GaAs (zinc blende): isotropic strain required for a given band gap

At which isotropic strain does the band gap of GaAs (zinc blende) come to 0.96 eV, within 0.03 eV? This is determined by calculations with r2SCAN in the unnamed code. Runs can only be made at the following settings: 0, +0.5, +1, +1.5, +2, +2.5 and +3 %.

The initial calculation is made at +3 % and returns 0.27 eV. With +2.5 %, the next run gives 0.38 eV. This follows from the first run, which used the outermost setting and returned a value that was too low, so only one side of the range was left to search. Fitting a straight line to the last two results puts the target near -0.14 %. A run at 0 %, the nearest available setting, yields 0.96 eV. The search ends here, since the result is close enough to the target. Total: three runs.